Determination of the biaxial strain in the (100) plane that gives TaNbRu2 (P4/mmm) a prescribed strain normal to the plane

Calculations with PET-OMat-S in UPET are used to find the biaxial strain in the (100) plane at which the strain normal to the plane of TaNbRu2 (P4/mmm) comes to 3.630 %, allowing a deviation of 0.300 %. It should be understood that results can be obtained solely at -3, -1.5, +1.5 and +3 %.

At +3 %, the starting point, the result is -2.459 %. The next run uses +1.5 % and gives -1.306 %. This setting was chosen because the value so far was too low, and a crystal that is stretched in a plane usually gets thinner across it. Although the change moved toward the target, it fell short, so the search proceeds further, to -1.5 %. The result there is 1.483 %. According to a straight line through the last two points, the target lies at about -3.8 %. Of the available settings, -3 % is nearest. It yields 3.450 %. The result is thus close enough to the target, and the search is complete after four runs.